# Target film height for WPI (single layer): search over biaxial strain in its plane

For WPI (single layer), the biaxial strain in its plane is varied until the film height comes to 3.39 Å within 0.01 Å. Runs use the unnamed code with r2SCAN. Calculations can be run at -3, -1.5, 0, +1.5 and +3 % and at no other settings.

The first run, at 0 %, gives 3.44 Å. The value is too high. With only one run the direction is unknown, so the next run probes -1.5 % and gives 3.48 Å.

From a straight line through the last two results, the target lies near +1.9 %. At +1.5 %, the closest available setting, the result is 3.39 Å. This is within the tolerance, so the search ends.